The search looks among 15 crystals of space group C2/m for one with a formation energy of −0.56 eV/atom ± 0.05 eV/atom. Candidates are calculated one by one with PET-OMAD-S in UPET.

The table below lists the mean nearest-neighbour distance of every candidate, taken from earlier calculations.

```
candidate	mean nearest-neighbour distance (Å)
WSnTeSe3	2.597
NbW2Mo	2.737
LaSc6AlN8	2.142
SiGe4SnN8	1.927
Sc3BiN4	2.212
Hf8C3N3	2.229
Na2MgSnSe4	2.755
Al3Sn	2.865
Ti6C5N	2.136
Ti2W3	2.691
TiSn3Te2Se2S4	2.577
Pb7SeS6	2.951
Rh4Ru3	2.643
GaInS3	2.336
Al5Ga2	2.828
```

The search draws on a trend seen earlier for crystals of space group C2/m: a larger mean nearest-neighbour distance mostly comes with a higher formation energy.

For Sc3BiN4, the first candidate, the formation energy comes out at −1.30 eV/atom. The result falls short of the target. Moving to a larger mean nearest-neighbour distance, we take WSnTeSe3 (2.597 Å), which gives −0.21 eV/atom. Joining the last two results by a straight line gives a mean nearest-neighbour distance of roughly 2.473 Å. Among those left, TiSn3Te2Se2S4 is nearest at 2.577 Å. It yields −0.51 eV/atom. The search therefore ends: this is the crystal sought.